**Finding the share of Sr replaced by Ca at which SrSi2 (I4_1/amd) reaches a target lattice parameter a**

Calculations with PET-OMAD-S in UPET were used to determine the share of Sr replaced by Ca at which SrSi2 (I4_1/amd) attains a lattice parameter a of 6.144 Å, within 0.010 Å. Within this study, runs can be made at 0, 25, 50, 75 and 100 % and at no other setting.

Starting from 100 %, we obtain 5.958 Å. 75 % was tried next, because the first run, made at the end of the range of settings, gave a value that was too low and left candidates on one side only. It gave 6.029 Å. Linear estimation from the last two results places the target near 35 %, so we ran 25 %, which yields 6.147 Å. No further settings were tried, as this value falls within the tolerance. The search thus required three runs.